To find which of 9 crystals that contain fluorine reached a volume per atom of 13.84 Å³, within 0.30 Å³, candidates were calculated singly with SevenNet-0 in SevenNet. The mean atomic mass was already known for every candidate, as the table below lists.

```
candidate	structure	mean atomic mass (u)
ScHgF4	R-3m	53.59
K2AgF4	Cmmm	37.44
KNiF3	cubic perovskite	30.96
Cu2AgF4	Cmmm	44.42
Pb2OF5	C2/m	65.67
SbS2F	P4_2/mmc	51.22
MgCoF4	Cmmm	26.54
GaH2F	P4/mmm	22.68
CaMg7O2F12	Pm	21.37
```

The choice of candidates drew on a pattern seen earlier in crystals that contain fluorine: where the mean atomic mass was higher, the volume per atom was mostly larger as well.

GaH2F was calculated first. Its volume per atom came to 11.45 Å³. The result fell short, so a crystal with a higher mean atomic mass came next. KNiF3, at 30.96 u, gave 13.51 Å³. A linear estimate from the last two results pointed to a mean atomic mass of roughly 32.29 u. The closest candidate left was K2AgF4 (37.44 u), which gave 19.43 Å³. Here the trail went cold. The wanted crystal, going by the results and the rule that had shaped the search, needed a mean atomic mass between 30.96 u and 37.44 u. Every candidate still waiting to be tried fell outside those bounds. Of all the crystals computed, KNiF3's value of 13.51 Å³ had been the closest.